Finding the pressure that gives WMoTe2Se2 (P3m1) a chosen band gap

The task is to find the pressure at which WMoTe2Se2 (P3m1) has a band gap of 0.53 eV, within 0.01 eV, using LDA in GPAW 26.7.0. Calculations are available only at 0, 1.5, 3 and 4.5 GPa.

The search starts at 3 GPa, which gives 0.46 eV. This is too low, and one run does not show which way to go, so a second run follows at 4.5 GPa. It gives 0.40 eV. A linear estimate from the last two runs puts the target near 1.2 GPa. The closest available setting is 1.5 GPa, which gives 0.53 eV. That is close enough to 0.53 eV. The search needed three runs in all.